## Finding the biaxial strain in the (100) plane at which Ga3In5Te8 (C2) reaches a set density

Problem: at which biaxial strain in the (100) plane does the density of Ga3In5Te8 (C2) reach 6.29 g/cm³, within 0.01 g/cm³? Calculations with PET-OMAD-S in UPET 0.3.1 answer this. At settings other than -0.8, 0, +0.8 and +1.6 %, no runs are possible.

Run one is made at 0 % and gives 6.37 g/cm³. Here the value is too high. It is known that stretching a crystal usually lowers its density, so +1.6 % is chosen next. The run gives 6.21 g/cm³.

Next comes +0.8 %, the available setting nearest to +0.80 %, where a straight line through the last two runs reaches the target. It gives 6.29 g/cm³. The search therefore ends here, after three runs, with a result close enough to 6.29 g/cm³.